Calculations with MACE-MPA-0 in MACE 0.3.16, one candidate at a time, should find which of 13 crystals of space group R3m that contain carbon has an elastic constant C11 of 142.1 GPa within 10.0 GPa.

The following table collects the formation energy of the candidates, as earlier calculations give it.

| candidate | formation energy (eV/atom) |
|---|---|
| ZrWSiC | −0.3346 |
| TiWSiC | −0.4369 |
| Ge2SnC | 0.4346 |
| NbVSiC | −0.4657 |
| Nb2Si3C5 | −0.0829 |
| HfWSiC | −0.3518 |
| Al2CO | −1.1827 |
| MgPbSeC | 0.4957 |
| Si5Ge4C | 0.2306 |
| HfTa2WC4 | −0.5740 |
| ZrGeC2 | 0.3290 |
| HfMoCN | −0.8150 |
| WSiC2 | 0.1855 |

Earlier results for crystals of space group R3m that contain carbon guide the search. In these crystals, the elastic constant C11 is mostly lower when the formation energy is higher. Starting with ZrWSiC, we find an elastic constant C11 of 237.1 GPa. The result lies above the target. We therefore turn to Nb2Si3C5, whose formation energy of −0.0829 eV/atom is higher, and obtain 296.2 GPa. Here the rule of thumb fails: Nb2Si3C5 moves away from the target, which shows that the formation energy is only part of the picture. A higher formation energy should bring the value down, so we try Ge2SnC (0.4346 eV/atom) and find 141.4 GPa. That matches the target of 142.1 GPa, and the search stops after three runs.